At which biaxial strain in the (001) plane does the volume per atom of Ta2NbSi6 (C222) come to 14.198 Å³, within 0.050 Å³? This is determined by calculations with r2SCAN in VASP. The search is confined to -2, -1, 0, +1 and +2 %, since runs are possible at these settings only.

The first run, at 0 %, gives 14.463 Å³. The result so far is too high, and stretching a crystal usually gives it more volume. On that basis the search continues with -2 %, which returns 13.990 Å³.

The last two runs, joined by a straight line, point to roughly -1.1 %. Run at -1 %: 14.224 Å³. The search ends here, since the result is close enough to the target. Total: three runs.

The runs described above are listed below in the order in which they were carried out.

```
strain (%),volume per atom (Å³)
0,14.463
-2,13.990
-1,14.224
```